Target Young's modulus in crystals that contain boron: candidate search

Search among 15 crystals that contain boron for a Young's modulus of 268.71 GPa, within 10.00 GPa. Method: MACE-MPA-0 in MACE, one candidate per run.

The table below lists the volume per atom of every candidate, taken from earlier calculations.

```
candidate  structure  volume per atom (Å³)
VCrB4           Immm                   7.6
Ti2InB      P6_3/mmc                  16.0
CoRuB2        P2_1/m                   8.9
ScAlGaBN4       Aem2                  10.2
Fe4NiPtB6       C2/m                   8.4
InBSbAs          R3m                  23.9
B4P3N          Pm-3m                   9.6
FeMoB2        Pmc2_1                   9.3
NiPd7B4           Cm                  12.7
NbMoB4          Pmmm                   9.1
CoNiB2        P2_1/m                   7.9
AlGa4BSb6         Cm                  27.7
InB4Sb4As        R3m                  20.6
Co2W2BAs      Pmn2_1                  11.7
Al3BP2N2       P-4m2                  13.1
```

The choice relies on earlier results for crystals that contain boron: where the volume per atom is larger, the Young's modulus is mostly lower.

InBSbAs is calculated first: 55.60 GPa. Below target. NiPd7B4, whose volume per atom is smaller at 12.7 Å³, gives 134.18 GPa. The value is too low. VCrB4, with a smaller volume per atom of 7.6 Å³, comes next and gives 517.23 GPa. From a straight line through the last two points, the target corresponds to a volume per atom of about 10.9 Å³. ScAlGaBN4, at 10.2 Å³, comes nearest among those left and yields 218.75 GPa. The last two results, joined by a straight line, place the target near a volume per atom of 9.8 Å³. B4P3N, with 9.6 Å³, is closest of those left. Result: 270.87 GPa. This crystal is the one sought. Search complete.